Which strain along [100] under uniaxial stress gives Ba2CaHf3O9 (Amm2) the wanted mean nearest-neighbour distance

For Ba2CaHf3O9 (Amm2), the strain along [100] under uniaxial stress is changed until the mean nearest-neighbour distance comes to 2.2055 Å, within 0.0010 Å. Method: PBE. Program: VASP. Runs are available only at -2.4, -1.2, 0, +1.2 and +2.4 %.

First run: +2.4 %, giving 2.2092 Å. The value is too high, and stretching a crystal usually moves its atoms apart. So 0 % comes next. It gives 2.2016 Å. A straight line through the last two runs reaches the target at about +1.2 %. The nearest setting available is +1.2 %. It gives 2.2062 Å. This is within the tolerance. The search ends.